# A chosen lattice parameter a for ZnSiBiP (R3m), reached by varying the pressure

The target for ZnSiBiP (R3m) is a lattice parameter a of 4.0114 Å, within 0.0030 Å. The setting to find is the pressure, and AM05 calculations in SIESTA are used for it. Only a fixed set of settings can be run here: 0, 0.5, 1, 1.5 and 2 GPa.

A first run at 0 GPa comes out at 4.0292 Å. We are too high at the moment. Since pressure usually shortens the lattice parameters, 1 GPa is the sensible next step. It comes out at 3.9967 Å. A linear estimate from the last two points puts the target near 0.55 GPa. We run the closest available setting, 0.5 GPa, and get 4.0134 Å. That is within the tolerance, so the search stops here.

The table below lists every run so far, earliest first.

```
pressure (GPa)   a (Å)
0               4.0292
1               3.9967
0.5             4.0134
```